Which share of As replaced by N brings GaInAs2 (P-4m2) to the wanted volume per atom?

We calculate the volume per atom of GaInAs2 (P-4m2) with PBEsol in VASP 6.6.1 at several values of the share of As replaced by N, and stop when it reaches 21.60 Å³ within 0.60 Å³. At present the workflow accepts just the settings 0, 25, 50, 75 and 100 %.

Our first run uses 75 % and returns 15.75 Å³.

We are below the target, but one result cannot show the direction. A second run at 50 % gives 18.38 Å³.

A straight line through the last two runs reaches the target at about 19 %. The nearest available setting is 25 %, and it gives 21.69 Å³.

This falls within the tolerance, which completes the search in three runs.